We want the share of Hf replaced by Zr at which the formation energy of BaSrHf2O6 (Cmcm) comes to -3.71 eV/atom, give or take 0.01 eV/atom, and we are finding it with r2SCAN in VASP 6.6.1. Only 0, 25, 50, 75 and 100 % are open to us as settings for the runs.

Starting from 100 %, we get -3.64 eV/atom. A value that is too high from the very end of the range narrows things down to one side. Our next run therefore used 50 %, and it returned -3.69 eV/atom. Drawing a straight line through the last two results puts the target near 30 %. We ran the closest available setting, 25 %, and got -3.71 eV/atom. With that inside the tolerance, we can stop. The search used three runs altogether.